## NiPtSi2 (Pm): finding the biaxial strain in the (001) plane that gives the wanted in-plane stress

We want the in-plane stress of NiPtSi2 (Pm) to be -2.7 GPa, give or take 0.5 GPa. The setting we change is the biaxial strain in the (001) plane. Each run is a PBEsol calculation in VASP. Pick from -1.6, -0.8, +0.8 and +1.6 %. Those are the only settings we can run.

Our first setting is +0.8 %. It gives 2.3 GPa.

With the value too high, we look to what we know: more stretching needs more tensile stress. This points to -0.8 %, which gives -2.4 GPa. Good, that is within the tolerance. No more runs are needed.